Which of 11 crystals that contain boron has a minimum direct gap of 1.36 eV, within 0.10 eV? We calculate the minimum direct gap for one candidate at a time with LDA in VASP 6.6.1. The following table lists the volume per atom for each candidate, taken from earlier calculations.

```
candidate,structure,volume per atom (Å³)
B3SbAsP,P3m1,14.100
BAs,zinc blende,13.384
ScAl2BN4,P3m1,10.053
Al3BN4,P-43m,9.065
Ga2BP3,Cc,16.430
Al2InBAs4,Pm,21.041
GaBP2,R3m,15.337
BN,Fmm2,8.765
Al2InBP4,R3m,19.042
B2PN,P-4m2,8.459
B6Sb5P,P3m1,16.590
```

Earlier results for crystals that contain boron show that those with a larger volume per atom mostly have a smaller minimum direct gap. This guides the choice of the next candidate.

For the first candidate, Al2InBAs4, the calculation yields a minimum direct gap of 0.51 eV. Too low, so we turn to Al2InBP4, whose volume per atom of 19.042 Å³ is smaller. It gives 0.34 eV. For Al2InBP4, the rule of thumb fails: the result moves away from the target. The volume per atom is therefore only a rough guide, and we keep searching. Since the value is too low, the next choice is GaBP2, with a smaller volume per atom of 15.337 Å³. The calculation returns 1.31 eV. GaBP2 meets the target with 1.31 eV, after three runs.